## Which pressure gives MgZn2SeS2 (P3m1) the mean nearest-neighbour distance we want

Goal: find the pressure at which the mean nearest-neighbour distance of MgZn2SeS2 (P3m1) is 2.368 Å, give or take 0.002 Å. The calculations are done with PBE in VASP 6.6.1. Only a fixed set of settings is available for runs, namely 0, 1, 2, 3 and 4 GPa.

Our first run is at 1 GPa, with a result of 2.378 Å. We know that pressure usually brings the atoms closer together. With the current value too high, that points toward 3 GPa, which comes out at 2.357 Å. A straight line through the last two runs reaches the target at about 2.0 GPa. The nearest available setting is 2 GPa, which gives 2.368 Å. This is close enough to the target of 2.368 Å, which ends the search after three runs.